Among 11 crystals of space group Pmm2, we look for one whose mean nearest-neighbour distance lies within 0.03 Å of 2.54 Å. The calculations use VASP at the AM05 level, one candidate at a time.

Below, the candidates are listed together with their mean atomic mass, which is known beforehand.

\begin{tabular}{lr}
\hline
candidate & mean atomic mass (u) \\
\hline
AlGaAsN & 46.41 \\
YTlCdN2 & 86.74 \\
BaZr2SnO6 & 53.45 \\
BaZr2PbO6 & 62.30 \\
Ge7Sn & 78.39 \\
BaPbPBr & 113.85 \\
ZrGeSn2O8 & 44.11 \\
ZrHf2GeO8 & 54.07 \\
AlGaSbN & 58.12 \\
In4BiSbP2 & 106.50 \\
FeCo2Pd3 & 82.16 \\
\hline
\end{tabular}

The search draws on a trend seen in earlier results for crystals of space group Pmm2, where a higher mean atomic mass mostly comes with a larger mean nearest-neighbour distance. The first candidate is BaZr2SnO6, with a calculated mean nearest-neighbour distance of 2.15 Å. Too low. The next choice is FeCo2Pd3, whose mean atomic mass of 82.16 u is higher, and it yields 2.53 Å. As this falls within the tolerance, the search ends with this crystal after two runs.